Which of 9 films with (001) faces that contain silicon has a work function of 3.404 eV, to within 0.050 eV? To answer this, candidates are calculated one after another with PBEsol, using VASP. The candidates and their mean nearest-neighbour distances, as known from earlier calculations, are summarised below.

```
candidate,crystal structure,film,mean nearest-neighbour distance (Å)
CoNiSi2(001),P2_1,8.8 Å,2.290
NiSi(001),–,"8 Å, Ni at the surface",2.251
Ti2MoSi6(001),C222,13.0 Å,2.540
CaSi(001),Cmcm,3.9 Å,2.654
HfTiSi(001),Cmcm,8.6 Å,2.645
Ni2SiGe(001),P2_1,4.6 Å,2.331
AlMoSi(001),–,"8 Å, Al at the surface",2.589
Si2C3(001),C2/m,16.9 Å,1.686
TiWMoSi6(001),–,"10 Å, Ti at the surface",2.574
```

Among films with (001) faces that contain silicon, earlier results indicate that a larger mean nearest-neighbour distance mostly goes with a smaller work function. The selection of candidates is guided accordingly.

The search started from Ni2SiGe(001), for which the calculated work function is 4.645 eV.

Because the result is too high, a candidate with a larger mean nearest-neighbour distance followed, namely CaSi(001) with 2.654 Å. The calculated value is 2.842 eV.

A linear estimate from the last two results suggests a mean nearest-neighbour distance of roughly 2.553 Å. The closest remaining candidate is Ti2MoSi6(001), with 2.540 Å, whose calculation yielded 3.743 eV.

From a linear estimate through the last two points, a mean nearest-neighbour distance of about 2.583 Å is expected to meet the target. AlMoSi(001), with 2.589 Å, lies closest, and it gave 3.396 eV.

This identifies the crystal sought, and no further candidates need to be examined.